Among 9 films with (010) faces, we search for one whose electron affinity equals 4.791 eV to within 0.050 eV. Each candidate is calculated in turn with PBE+D3(BJ) in GPAW 26.7.0. All calculations start from crystal structures that were first relaxed with PBE. The band gap of every candidate is already known from earlier calculations and is collected below.

| candidate | crystal structure | film | band gap (eV) |
|---|---|---|---|
| Ge2N2O(010) | Cmc2_1 | 8.8 Å | 1.722 |
| Ga6As5P(010) | Cm | 18.2 Å | 0.851 |
| SiGeN2O(010) | Cc | 11.4 Å | 2.383 |
| Al4SbAsP2(010) | Cm | 10.1 Å | 0.704 |
| B2AsN(010) | C2/m | 5.3 Å | 0.296 |
| ZnSiN2(010) | Pna2_1 | 9.5 Å | 2.418 |
| Cu2ICl(010) | Pmc2_1 | 7.0 Å | 1.659 |
| Al3GaAs3P(010) | Cm | 10.0 Å | 0.864 |
| SnSiO4(010) | Cmmm | 6.5 Å | 1.528 |

Earlier results for films with (010) faces show that those with a larger band gap mostly have a smaller electron affinity. This trend guides the choice among the candidates.

Starting with Ge2N2O(010), we obtain an electron affinity of 4.709 eV.

Being below the target, this result leads us to Cu2ICl(010), which has a smaller band gap of 1.659 eV. The calculation returns 2.724 eV.

The value for Cu2ICl(010) went away from the target rather than toward it. Clearly the band gap is not the whole story, and the search continues. Since the value is too low, we move to a crystal with a smaller band gap, namely B2AsN(010) at 0.296 eV. Its result is 4.792 eV.

Since this result falls within the tolerance, this is the crystal that was sought, found after three runs.